At which biaxial strain in the (0001) plane does the minimum direct gap of Mo2Se3S (P3m1) hit 1.06 eV, within 0.02 eV? We find out by running rSCAN calculations in GPAW. Structural relaxation was done separately and earlier, with r2SCAN+D3(BJ). Keep in mind that the calculations can only be done at -1, 0, +1 and +2 %.

First up is 0 %, giving 1.17 eV. Since the result is too high and a single run gives no direction, we add a run at -1 %, which gives 1.28 eV. From the last two runs, a linear estimate lands at about +1.0 %. The closest setting we can use is +1 %. Result: 1.07 eV. Good enough: it is inside the tolerance band around 1.06 eV, so no further runs are needed.